## Which of the films with (010) faces has the wanted ionisation energy

I wanted one of 12 films with (010) faces with an ionisation energy of 6.071 eV, within 0.060 eV. The candidates were calculated one by one with PBEsol+D3 in GPAW. The structures themselves come from an earlier relaxation with PBEsol, not with the method used here. Earlier calculations give the following band gap for the candidates:

```
candidate	crystal structure	film	band gap (eV)
MgGeAs2(010)	Pna2_1	12.6 Å	1.05
Si2GeSnC2(010)	Cm	6.9 Å	0.24
Al2BAs3(010)	–	11 Å, As at the surface	0.52
AlGaInAs3(010)	Imm2	8.2 Å	0.94
Ga5As3P2(010)	Cm	3.9 Å	1.64
Na2ZnGeO4(010)	C222_1	7.7 Å	2.40
MgCd3Se2S2(010)	Cm	4.2 Å	2.45
AlGaAsP(010)	Pmc2_1	13.6 Å	0.97
ZnGeN2(010)	Pna2_1	9.6 Å	1.67
Al2BAs2P(010)	–	11 Å, P at the surface	0.58
AlGa2In3As3P3(010)	Cm	12.2 Å	0.99
Ge2SiN4(010)	P2_1/m	7.6 Å	1.03
```

Earlier results for films with (010) faces show that a larger band gap mostly goes with a higher ionisation energy, so that's a useful guide for picking the next candidate. First up: Ga5As3P2(010), with an ionisation energy of 5.383 eV. Since the result is below the target, I picked a crystal with a larger band gap, MgCd3Se2S2(010) with 2.45 eV, and got 6.080 eV. It's within the tolerance, so this is the one. Total: two runs.